Among 10 films that contain nickel, one with a work function of 3.9 eV, within 0.1 eV, is sought. Candidates are calculated one at a time with PBEsol in VASP 6.6.1.

For each candidate, the mean nearest-neighbour distance is known from earlier calculations:

```
candidate         crystal structure                     film  mean nearest-neighbour distance (Å)
AlCoNiRu(110)                 F-43m                    4.1 Å                               2.4304
Ni2Au2SnPb(001)                   –  12 Å, Pb at the surface                               2.6647
FeNiPd(010)                    Imm2                    7.0 Å                               2.4652
FeCo2NiB4(010)                    –   8 Å, Ni at the surface                               1.9056
NiCu3(11-20)                   R-3m                    3.7 Å                               2.3981
Sc2InNi2(100)                P4/mbm                   10.6 Å                               2.5738
NiSiGe(110)            half-Heusler                    7.8 Å                               2.3544
Lu3NiPt2Bi3(010)               Imm2                    6.9 Å                               2.7295
Al2NiAgRu(110)                 I4mm                    6.3 Å                               2.4884
Ni3BiAs2(10-10)                   –   9 Å, Bi at the surface                               2.3930
```

Among films that contain nickel, a larger mean nearest-neighbour distance mostly goes with lower values of work function, according to earlier results. The search uses this.

The first result, for FeCo2NiB4(010), is 5.2 eV. This is more than the target, which points toward a larger mean nearest-neighbour distance. Al2NiAgRu(110), with 2.4884 Å, gives 4.7 eV. The value is too high, so Lu3NiPt2Bi3(010) is tried next for its larger mean nearest-neighbour distance of 2.7295 Å. It gives 4.0 eV. Being close enough to 3.9 eV, this crystal ends the search.